### Searching crystals of space group P31m that contain nitrogen for a given shear modulus

Among 15 crystals of space group P31m that contain nitrogen, one is wanted with a shear modulus of 87 GPa, give or take 4 GPa. The shear modulus comes from PET-OMat-S calculations in UPET, run for one candidate at a time. The volume per atom of each candidate comes from earlier calculations and is collected in the following table.

| candidate | volume per atom (Å³) |
|---|---|
| Ga6P5N | 19.058 |
| Y3Al2InN6 | 15.246 |
| Sc3Al3In5BN12 | 13.231 |
| In6AsN5 | 17.841 |
| B6As2PN3 | 9.508 |
| Al5GaP2N4 | 13.734 |
| Ta2WMo3C3N3 | 10.416 |
| In5BN6 | 13.849 |
| Al2Ga3InN6 | 11.963 |
| Al3Ga3As2PN3 | 16.677 |
| B6AsP2N3 | 9.141 |
| Ga6As3PN2 | 18.741 |
| ScIn5N6 | 15.846 |
| Ga6As3P2N | 20.390 |
| Ga6AsN5 | 13.332 |

Among crystals of space group P31m that contain nitrogen, a larger volume per atom has mostly gone with a lower shear modulus in earlier results. That is a useful guide for picking the next candidate.

Starting with Al2Ga3InN6, the calculation gives 103 GPa. Too high. Moving to a larger volume per atom, the next choice is Ga6AsN5 (13.332 Å³), which yields 85 GPa. The result falls within the tolerance, so this crystal is the answer and no more candidates need checking.